# SiO2 (P3_121): finding the share of Si replaced by Ti that gives the wanted density

The task: find the share of Si replaced by Ti at which SiO2 (P3_121) has a density of 2.491 g/cm³, within 0.010 g/cm³. We use PBE in Quantum ESPRESSO for each run. Only a fixed set of settings can be run: 0, 33.3, 66.7 and 100 %.

The first run, at 33.3 %, gives 2.410 g/cm³. The result is too low. To see which way to go, we need a second run. At 66.7 % we get 2.263 g/cm³.

Draw a straight line through the last two results. It hits the target near 15 %. We run at 0 %, the closest setting we have, and get 2.487 g/cm³. At 0 %, the value is 2.487 g/cm³. That meets the target of 2.491 g/cm³. It took three runs.